**Selecting from crystals of space group P2/m by minimum direct gap**

Among 11 crystals of space group P2/m, the search looks for a minimum direct gap of 3.021 eV, within 0.100 eV. Each candidate is calculated in turn with PBEsol in SIESTA 5.4.2. For each candidate, the formation energy from earlier calculations is as follows.

| candidate | formation energy (eV/atom) |
|---|---|
| GeSn3O8 | −1.5818 |
| YSc2InN4 | −1.6512 |
| Mg3Zn3N4 | −0.5391 |
| Ca3Mg3N4 | −0.9521 |
| BaCaMg4As4 | −0.9770 |
| Pb6Te5Se | −0.4266 |
| ZrSi2GeO8 | −2.5746 |
| TaVO5 | −2.6174 |
| YScO3 | −3.7574 |
| LuScO3 | −3.7328 |
| LaScO3 | −3.6108 |

Earlier results for crystals of space group P2/m show that those with a higher formation energy mostly have a smaller minimum direct gap. This guides the choice here. Calculated first, ZrSi2GeO8 has a minimum direct gap of 1.337 eV. The result falls short, so the search moves to a lower formation energy: LuScO3 (−3.7328 eV/atom) yields 3.940 eV. On a straight line through the last two points, the target lies near a formation energy of −3.3239 eV/atom. LaScO3 (−3.6108 eV/atom) is nearest and yields 3.061 eV. With this result the search is complete: this crystal meets 3.021 eV.